# Selecting from crystals of space group P4/nmm by maximum zone-centre phonon frequency without LO shift

Which of 9 crystals of space group P4/nmm has a maximum zone-centre phonon frequency without LO shift within 10 cm⁻¹ of 425 cm⁻¹? Candidates are calculated one by one with PBEsol in VASP 6.6.1. Earlier calculations provide the bulk modulus of all candidates. They are collected in the table below.

| candidate | bulk modulus (GPa) |
|---|---|
| NaMgSb | 28.7 |
| LaAuSb2 | 75.0 |
| KZnSb | 25.8 |
| HfAg | 133.4 |
| TiCu | 145.7 |
| HfGeTe | 105.7 |
| BaIn2 | 28.6 |
| TaNbN | 275.6 |
| ZrSiTe | 74.0 |

The choice is guided by earlier results for crystals of space group P4/nmm: a higher maximum zone-centre phonon frequency without LO shift is mostly found where the bulk modulus is higher. The first candidate is BaIn2, with a maximum zone-centre phonon frequency without LO shift of 129 cm⁻¹. The value falls short of the target, so the search moves to a higher bulk modulus. TiCu, at 145.7 GPa, gives 310 cm⁻¹. Since the value is below the target, a crystal with a higher bulk modulus is chosen next. This is TaNbN (275.6 GPa), which gives 593 cm⁻¹. No remaining candidate has a bulk modulus between 145.7 GPa and 275.6 GPa, which is where the results and the search rule place the wanted crystal. The search therefore ends without a match after three runs. Of the crystals computed, TiCu came closest, with 310 cm⁻¹.